### The elastic constant C12 of crystals that contain niobium: a targeted search

The aim is to find, among 11 crystals that contain niobium, a crystal whose elastic constant C12 is 135.18 GPa to within 5.00 GPa. Candidates were calculated one after another using SevenNet-l3i5 in SevenNet.

Values of the formation energy from earlier calculations are available for all candidates and are shown in the table.

| candidate | structure | formation energy (eV/atom) |
|---|---|---|
| Ti2NbN3 | P-3m1 | −1.4935 |
| HfNbCN | P3m1 | −1.1054 |
| Sr3HfNb2O9 | P-3m1 | −2.9318 |
| BaNbO3 | cubic perovskite | −2.7642 |
| NbVC | P3m1 | −0.4099 |
| ZrTaNb2N4 | P3m1 | −1.2518 |
| Zr3NbN4 | Pm-3m | −1.5247 |
| Li2NbPO6 | R3 | −2.1928 |
| TiNbCo4 | F-43m | −0.2771 |
| NbVCo3Cu3 | P-4m2 | 0.0299 |
| Cs4NbPtF12 | P-3m1 | −2.6739 |

Earlier results for crystals that contain niobium show that those with a higher formation energy mostly have a higher elastic constant C12. This tendency guides the choice of the next candidate.

A first calculation on ZrTaNb2N4 yields 223.02 GPa. As the result exceeds the target, the search moves to a lower formation energy. The next candidate, Cs4NbPtF12 (−2.6739 eV/atom), yields 11.55 GPa. Linear estimate from the last two results: a formation energy of about −1.8425 eV/atom. The closest remaining candidate is Zr3NbN4, at −1.5247 eV/atom. It gives 136.83 GPa. This crystal meets the target within the tolerance and is the one sought.